Our question concerns CaF2 (fluorite): for which strain along [110] under uniaxial stress is its minimum direct gap equal to 7.425 eV, within a tolerance of 0.004 eV? We answer it by calculation, using the unnamed plane-wave code with PBEsol. The available settings are limited to -2, -1, 0, +1 and +2 %, and the answer must be sought among these.

At 0 %, the calculated value is 7.508 eV. So far the result is too high. To find out which direction lowers it, we try +2 % and obtain 7.423 eV. This lies within the tolerance, and we stop the search at this point. If we interpolate between the results, we find that exactly 7.425 eV would be obtained at approximately +1.95 %.